How we set the lattice parameter c of Mn2Ni2N (Cmmm) by changing the pressure

The question was at which pressure the lattice parameter c of Mn2Ni2N (Cmmm) would reach 2.747 Å, within 0.002 Å, and we answered it with PBE calculations in VASP. Only the settings 0, 3, 6 and 12 GPa are admissible for the calculations.

The first run, at 0 GPa, gave 2.760 Å. Since pressure usually shortens the lattice parameters, and our value was too high, we went to 3 GPa next. It came out at 2.747 Å. This result was close enough to the target of 2.747 Å, and the search ended after two runs.